Using VASP with PBE+U, we calculate the band gap on the k-point mesh of 15 crystals that contain fluorine one at a time, until one reaches 4.34 eV within 0.20 eV. A gap below 0.1 eV counts as zero.

Earlier calculations give the formation energy of each candidate, listed below.

```
candidate,structure,formation energy (eV/atom)
RbMnAgF6,Imma,-2.453
Na2VNiF7,Imma,-2.942
NiAgRhF6,P4_2nm,-1.833
CrTeO3F,P2_1/c,-2.117
NaMn2F6,P321,-2.896
Rb2KMn3F9,P6_3/mmc,-3.013
NaFeCuF6,P321,-2.465
CrTl2O2F,P-3m1,-1.677
Cs4BaNi3F12,R-3m,-2.904
CrTlPbF6,P-31c,-2.688
NaAlFeF6,Imma,-3.220
LiNi2O2F,P4/nmm,-1.863
MgTl2FeF7,Imma,-2.774
GdTi3F15,R3m,-3.807
Cs3V2O2F7,C2/c,-3.020
```

For crystals that contain fluorine, earlier results mostly pair a higher formation energy with a smaller band gap on the k-point mesh. Candidates are picked with this in mind. For NaFeCuF6, the first candidate, the result is 0.18 eV. With the result too low, we turn to NaAlFeF6, which has a lower formation energy (−3.220 eV/atom). Result: 3.38 eV. Since the result falls short, the next pick has a lower formation energy: GdTi3F15 at −3.807 eV/atom, yielding 4.23 eV. That matches the target of 4.34 eV, and the search among crystals stops here.